# Pressure needed for a chosen mean nearest-neighbour distance in Si2N2O (Cmc2_1)

I want the pressure at which the mean nearest-neighbour distance of Si2N2O (Cmc2_1) reaches 1.674 Å, within 0.002 Å. I calculate it with PBE in VASP. My choice is limited to 0, 5, 10 and 15 GPa.

Starting point 0 GPa. Result: 1.677 Å. Current result: too high. Because pressure usually brings the atoms closer together, the next setting is 5 GPa. It gives 1.668 Å. The results for 0 GPa and 5 GPa lie on either side of 1.674 Å, and these two settings are neighbours. Both are outside the tolerance, so the search stops here. 0 GPa comes closest, with 1.677 Å. A linear estimate gives 1.7 GPa for the target.